For 9 point defects in crystals that contain iron, the change in volume per atom is computed candidate by candidate with PET-MAD-S 1.6 in UPET until one reaches 1.06 % within 0.20 %. Previously calculated distances to the site's neighbours for all candidates are as follows.

```
candidate,crystal structure,defect,mean distance to neighbours (Å)
Zr2FeRuSe2,R3m,25% As,2.80
MnFeNi,P3m1,25% Cr,2.45
VAlFe2,Immm,"12.5% Zn, +2% biaxial strain in the (110) plane",2.54
HfCrFe2,P4/mmm,25% Zr,2.81
Be5Al4Fe2,C2/m,"Zn-doped, cell of 33 atoms",2.27
Zr2Fe,I4/mcm,"Cu-doped, cell of 24 atoms",2.78
LiFeP,P4/nmm,25% Sb,2.47
LaFe4P12,Im-3,25% Al,2.47
TiFe2Sn,Heusler,12.5% Al,2.54
```

Candidates are ordered using a trend found earlier for point defects in crystals that contain iron, in which a larger distance to the site's neighbours mostly goes with a smaller change in volume per atom.

1. For Zr2FeRuSe2 with 25% As, the first candidate, the calculated change in volume per atom is 0.34 %.
2. The value falls short of the target. Cu-doped Zr2Fe, whose distance to the site's neighbours is smaller at 2.78 Å, is calculated next. It gives 0.40 %.
3. The result is too low. Next is a crystal with a smaller distance to the site's neighbours: VAlFe2 with 12.5% Zn, with 2.54 Å. It gives 1.05 %.

This crystal is therefore identified as the one sought, and no further candidates are examined.